**Locating the biaxial strain in the (001) plane that yields a desired in-plane stress for ZrTiPb2O6 (Pmm2)**

We determine the biaxial strain in the (001) plane at which ZrTiPb2O6 (Pmm2) attains an in-plane stress of 1.04 GPa to within 0.20 GPa, using PBEsol in the unnamed plane-wave code. Calculations are available only at -1, -0.5, +0.5 and +1 %.

At -0.5 %, the initial calculation yields -0.86 GPa.

The value obtained so far is too low. It is known that more stretching needs more tensile stress, so the search moves to +1 % and obtains 1.91 GPa.

Drawing a straight line through the last two results points to about +0.53 %. The run at +0.5 %, closest to this, gives 0.92 GPa.

This lies within the tolerance, and the search ends after three runs.